Selecting one of the crystals of space group I4mm that contain oxygen by its minimum direct gap

We search 12 crystals of space group I4mm that contain oxygen for a minimum direct gap of 3.71 eV, within 0.10 eV. Each candidate is calculated in turn with r2SCAN+rVV10 in VASP 6.6.1. For each candidate, the formation energy from earlier calculations is shown in the table.

| candidate | formation energy (eV/atom) |
|---|---|
| CaLaAlO4 | -3.598 |
| HfWO5 | -2.779 |
| WSnO5 | -1.862 |
| BaLaAlO4 | -3.470 |
| TiWO5 | -2.569 |
| MgCdPb2O4 | -1.447 |
| ZnCdPb2O4 | -1.132 |
| CdGePb2O4 | -1.106 |
| LaAlPbO4 | -2.957 |
| SnPb3O4 | -1.413 |
| ZrWO5 | -2.728 |
| SrLaAlO4 | -3.571 |

Earlier results for crystals of space group I4mm that contain oxygen show that those with a higher formation energy mostly have a smaller minimum direct gap. This guides the choice.

The first candidate is CdGePb2O4. Its minimum direct gap comes out at 0.83 eV. The result falls short of the target. We move to BaLaAlO4, with a lower formation energy of -3.470 eV/atom, and get 3.20 eV. Too low. Next is CaLaAlO4, whose formation energy is lower at -3.598 eV/atom. The result is 3.85 eV. Too high. Next is SrLaAlO4, whose formation energy is higher at -3.571 eV/atom. The result is 3.69 eV. This meets the target of 3.71 eV. The search ends here.